For 13 crystals of three elements, the question is which one reaches a band gap of 1.44 eV within 0.10 eV. One candidate after another is calculated with LDA, using GPAW 26.7.0. The geometries come from an earlier relaxation with r2SCAN.

Listed below is the mean atomic mass of each candidate, known before the search.

| candidate | mean atomic mass (u) |
|---|---|
| Y7InO12 (Pm) | 46 |
| GaAlAs2 (P3m1) | 62 |
| Pb2TeS (Cm) | 144 |
| Cu4AgS4 (P-3m1) | 54 |
| Ga2InAs3 (P3m1) | 80 |
| Al2CuRh (P4mm) | 55 |
| Al2SiO5 (Pnma) | 20 |
| Ga2InN3 (P6_3mc) | 49 |
| HfTaGe (I4/mmm) | 144 |
| Ag2IBr (P4/mmm) | 106 |
| TaVO5 (P2_1/m) | 45 |
| BaNbO3 (cubic perovskite) | 56 |
| SnSiO4 (Cmmm) | 35 |

Earlier results for crystals of three elements show that those with a higher mean atomic mass mostly have a smaller band gap, and this guides the choice.

The search starts with Cu4AgS4, whose band gap is found to be 0.00 eV. Because the last result is too low, SnSiO4 is chosen next for its lower mean atomic mass, 35 u. It yields 1.91 eV. Joining the last two results by a straight line gives a mean atomic mass of roughly 40 u for the target. With a mean atomic mass of 45 u, TaVO5 is the closest of those left, and its result is 1.49 eV. Since its value falls within the tolerance, this crystal is the one sought.